**Selecting crystals that contain cadmium by their maximum zone-centre phonon frequency without LO shift**

The aim was to find which of 13 crystals that contain cadmium has a maximum zone-centre phonon frequency without LO shift of 264 cm⁻¹, within 20 cm⁻¹. Candidates were calculated one after another using PBEsol in the unnamed plane-wave code.

The table below gives the known mean atomic mass for each candidate.

| candidate | structure | mean atomic mass (u) |
|---|---|---|
| Cd5HgS6 | P3m1 | 80 |
| CdCu2GeTe4 | I-42m | 103 |
| TiCdN2 | P3m1 | 47 |
| CdAg2SiSe4 | I-42m | 84 |
| MgCdH3F | Amm2 | 26 |
| Cd4TeSe2S | Pm | 96 |
| CdAg2Au | P-3m1 | 131 |
| CdPbO3 | R-3 | 74 |
| Zn2CdO3 | P6_3mc | 49 |
| Zn3CdSe4 | P-4m2 | 78 |
| AlCd2AuSe4 | I-42m | 96 |
| Zn3CdSiSnO8 | R3m | 42 |
| CdSiAs2 | I-42d | 73 |

In earlier results for crystals that contain cadmium, crystals whose mean atomic mass is higher mostly have a lower maximum zone-centre phonon frequency without LO shift. We rely on this trend when selecting candidates.

The first calculation, for Zn2CdO3, gave 559 cm⁻¹.

Since the value was above the target, we chose a crystal with a higher mean atomic mass. The choice was CdPbO3, at 74 u, which gave 525 cm⁻¹.

To lower the result, the next candidate needed a higher mean atomic mass. Cd4TeSe2S, with 96 u, gave 264 cm⁻¹.

It is therefore the crystal that was looked for. The search required three runs.